The workflow calculates the product of resistivity and mean free path of 13 crystals that contain palladium, one at a time. It stops when a result lies within 0.20 ×10⁻¹⁶ Ω m² of 6.33 ×10⁻¹⁶ Ω m². The calculations use PBE in VASP.

The following table lists the volume per atom of each candidate. These values come from earlier calculations.

\begin{tabular}{lrr}
\hline
candidate & structure & volume per atom (Å³) \\
\hline
Co2PdPt & Cmmm & 13.4 \\
Cu3Pd & Cu3Au type & 12.9 \\
CaPd2Si2 & I4/mmm & 17.7 \\
CuPd3 & Cu3Au type & 14.5 \\
CoNi2Pd & P-6m2 & 12.2 \\
Fe2PdPt & P4mm & 13.9 \\
Pd3Rh & Cu3Au type & 15.0 \\
CoPd & WC type & 13.4 \\
AgPd & Pmmn & 16.4 \\
FeCoPd2 & I-4m2 & 13.6 \\
NiPd & P-3m1 & 13.4 \\
Ni3Pd & Pmmm & 12.1 \\
In2Pd3 & R-3m & 17.9 \\
\hline
\end{tabular}

For crystals that contain palladium, earlier results show a trend. Where the volume per atom is larger, the product of resistivity and mean free path is mostly larger. The choice of candidates follows this trend.

The first calculation is for AgPd. The product of resistivity and mean free path is 12.32 ×10⁻¹⁶ Ω m². The result lies above the target. The search moves to a smaller volume per atom. The next candidate is Ni3Pd, with 12.1 Å³. It yields 5.50 ×10⁻¹⁶ Ω m². The last two results define a straight line in volume per atom. This line meets the target near 12.6 Å³. Cu3Pd is nearest to that, at 12.9 Å³, and gives 8.20 ×10⁻¹⁶ Ω m². Fitting a straight line to the last two results gives a volume per atom of about 12.3 Å³. Of the candidates left, CoNi2Pd is closest, with 12.2 Å³. It yields 6.37 ×10⁻¹⁶ Ω m². The sought crystal has been found. No further candidates are checked.